Which of 14 crystals that contain zinc has a formation energy of −0.7366 eV/atom, within 0.0900 eV/atom? We calculate the formation energy for one candidate at a time with PBE in SIESTA 5.4.2. For each candidate, earlier calculations supply the volume per atom, shown in the table that follows.

```
candidate,volume per atom (Å³)
ZnAl2O4 (spinel),9.8
Zn6GaBi (R-3m),18.3
Zn4GaAgOs2 (R-3m),14.5
Zn3HgS4 (Cm),22.1
Na6ZnGa2 (C2/m),27.0
ZnAlGaO4 (Imma),10.3
MgZnCd2O4 (Cm),14.6
Zn4SO3 (P3m1),14.1
Zn2SbBr (R-3m),23.5
LiZn2Ag (Heusler),14.9
Mg2Zn (I4/mmm),19.5
ZnCuO2 (P4/mmm),10.4
V4ZnC3 (P6_3/mmc),10.5
ZnAu (NiAs type),19.3
```

The search draws on earlier results for crystals that contain zinc, which show that a larger volume per atom mostly comes with a higher formation energy.

1. The search begins with V4ZnC3. Its formation energy comes out at −0.5240 eV/atom.
2. This is too high, so the next candidate has a smaller volume per atom: ZnAl2O4, at 9.8 Å³. It gives −2.6514 eV/atom.
3. Since the value is too low, the next choice is ZnCuO2, with a larger volume per atom of 10.4 Å³. The calculation returns −0.7308 eV/atom.

The calculation for ZnCuO2 returns −0.7308 eV/atom, close enough to −0.7366 eV/atom. The search takes three runs.